Using PBEsol in VASP 6.6.1, I searched for the biaxial strain in the (010) plane at which LaSO (Cmce) has a band gap of 1.534 eV, within 0.008 eV. Calculations are possible at -3.6, -2.4, -1.2 and 0 % only, and at no other setting.

I started at -1.2 %, which gives 1.423 eV.

That is too low, and one run does not show which way to go, so I made a second run at -2.4 %. It gives 1.477 eV.

A straight line through the last two runs reaches the target at about -3.7 %. The nearest setting available is -3.6 %, which gives 1.532 eV.

With this result the search is finished, after three runs in total.